**Finding the biaxial strain in the (110) plane that gives Ba2CaWO6 (I4/m) the mean nearest-neighbour distance we want**

At which biaxial strain in the (110) plane does Ba2CaWO6 (I4/m) reach a mean nearest-neighbour distance of 2.113 Å, within 0.002 Å? I worked this out with r2SCAN calculations in VASP 6.6.1. Runs are possible at -4.5, -3, -1.5 and 0 % and at no setting in between.

I started at 0 %, which gave 2.144 Å.
With the current value too high, and given that stretching a crystal usually moves its atoms apart, the sensible next step was -3 %. It produced 2.114 Å.
This lands close enough to the target of 2.113 Å, and the search ended after two runs.